This section determines the pressure that brings the volume per atom of Lu2YScO6 (R32) to 13.52 Å³ within 0.05 Å³. The calculations use MACE-MPA-0 in MACE. We can run the calculation only at 0, 3, 6 and 12 GPa.

We start the search at 6 GPa, which gives 13.21 Å³.
So far the value is too low. Given that pressure lowers the volume per atom, the search turns to 3 GPa, where the calculation yields 13.49 Å³.
The value falls within the tolerance, which concludes the search.